We want the share of P replaced by As that brings the lattice parameter a of CaBe2P2 (P-3m1) to 6.66 Å, to within 0.01 Å. Calculations with PBE in the unnamed plane-wave code are used to find it. Only the settings 0, 25, 50, 75 and 100 % can be used for runs.

The first run, at 100 %, gives 6.72 Å. The first run used the setting at one end of the available range, and its result was too high. That leaves only the settings on one side, so the workflow moves on to 50 %, which gives 6.60 Å.

Fitting a straight line to the last two runs places the target at about 75 %. We take 75 %, the nearest available setting, which yields 6.66 Å. With that, the target is reached within the tolerance and the workflow stops.